Which pressure gives AuBi3 (P4/mmm) a Fermi velocity of 11.13 ×10⁵ m/s, within 0.02 ×10⁵ m/s? To find out, we calculate the Fermi velocity with PBE+D3(BJ) in GPAW at several settings. The atomic positions and cell shapes come from an earlier relaxation with PBEsol. Only the settings 0, 1, 2, 3 and 4 GPa are open to calculation, and no values in between can be tried.

At 2 GPa, the starting point, the result is 11.06 ×10⁵ m/s. This is too low, and a single run does not tell us which way to go. A second run at 0 GPa gives 10.86 ×10⁵ m/s. A linear estimate from the last two runs puts the target near 2.7 GPa. The nearest setting we can use is 3 GPa, and it gives 11.14 ×10⁵ m/s. That is close enough to the target of 11.13 ×10⁵ m/s, so we stop.